**Search for a given density among crystals of three elements**

The question was which of 14 crystals of three elements had a density of 7.655 g/cm³, within 0.500 g/cm³. The density was calculated for one candidate at a time with EAM in LAMMPS 22 Jul 2025. Below, the already known mean atomic mass is listed for every candidate.

```
candidate           mean atomic mass (u)
Fe2PdPt (Pmmm)                     103.3
Co2Cu2Ag (R3m)                      70.6
AlNiCu3 (R3m)                       55.3
Zr2TiAl (R-3m)                      64.3
NiAgW2 (Pmmm)                      133.6
Ti7Al4Ag3 (P4mm)                    54.8
FeNiPt2 (P2/m)                     126.2
Fe2CoNi (Pmmm)                      57.3
Co4PdPt5 (P4/m)                    131.8
Al2CoNi (P4/mmm)                    42.9
Fe4CoNi2 (R-3m)                     57.1
Fe3Co4Ni5 (P4/mmm)                  58.1
Ta3AlCo8 (C2/m)                     86.8
AlCo2Ag (P-6m2)                     63.2
```

Earlier results for crystals of three elements showed that those with a higher mean atomic mass mostly had a higher density, and this guided the choice of candidates.

1. The first candidate was Co2Cu2Ag, whose density came out as 9.111 g/cm³.
2. The value lay above the target, so Fe3Co4Ni5, with a lower mean atomic mass (58.1 u), followed. It gave 8.633 g/cm³.
3. Too high. The search moved to a lower mean atomic mass and chose AlNiCu3, at 55.3 u, which gave 7.297 g/cm³.

This crystal matched the target of 7.655 g/cm³, and the search was ended after three runs.